# Identification of a crystal of prescribed ionisation energy among films with (010) faces

Among 9 films with (010) faces, the one with an ionisation energy of 6.0 eV, within 0.1 eV, was sought. The ionisation energy was calculated for one candidate at a time with PBEsol in VASP.

The following table gives the band gap of the candidates, taken from earlier calculations.

```
candidate,crystal structure,film,band gap (eV)
YSc2AlN4(010),Cm,7.9 Å,0.446
TaNbO5(010),P2_1/m,9.6 Å,2.041
Si2Ge3C(010),Cm,7.2 Å,0.170
Cd2SnO4(010),Pbam,10.0 Å,0.685
SiO2(010),Cc,13.1 Å,1.607
YSc2AlInN5(010),Imm2,4.6 Å,1.082
ZnCdSe2(010),Cm,4.1 Å,2.391
In4Te3O3(010),Cm,4.2 Å,1.463
AlInBSb3(010),Cm,4.2 Å,1.097
```

Earlier results for films with (010) faces show that those with a larger band gap mostly have a higher ionisation energy. This relation was used to guide the choice of candidates.

1. A value of 4.8 eV was obtained for the first candidate, Si2Ge3C(010).
2. This result is too low, so a candidate with a larger band gap was taken next: YSc2AlInN5(010), with a band gap of 1.082 eV. It gave 3.8 eV.
3. Against the rule of thumb, YSc2AlInN5(010) led away from the target. The band gap is thus not the sole factor, and further candidates were considered. As the value fell short of the target, ZnCdSe2(010), whose band gap is larger at 2.391 eV, was calculated next and gave 6.0 eV.

This crystal is thus the one that was looked for, and no further candidates were calculated.